This search concerns KBrO3 (R3m): which biaxial strain in the (0001) plane gives a density of 3.29 g/cm³, within 0.01 g/cm³? Each run is a vdW-DF-cx calculation in SIESTA. The settings available for the runs are 0, +1.2, +2.4 and +3.6 %, and no others.

First setting: +1.2 %. Result: 3.33 g/cm³. Because stretching a crystal usually lowers its density and the current value is too high, the next setting to try is +2.4 %. This yields 3.29 g/cm³. This is within the tolerance, so the search ends here.